The aim is to find the strain along [100] under uniaxial stress at which the transverse strain of Ta2Nb2AsP3 (C2) reaches -0.224 %, within 0.050 %. Calculations with PBE in GPAW 26.7.0 are used to answer this. Only the settings -2, -1, +1 and +2 % were available for the runs.

A first calculation at -2 % returns 0.494 %. At this point the result is too high. It is known that a crystal that is stretched in one direction usually shrinks across it. This points the search toward +1 %, where the value is -0.227 %. Since this falls within the tolerance, the search is finished.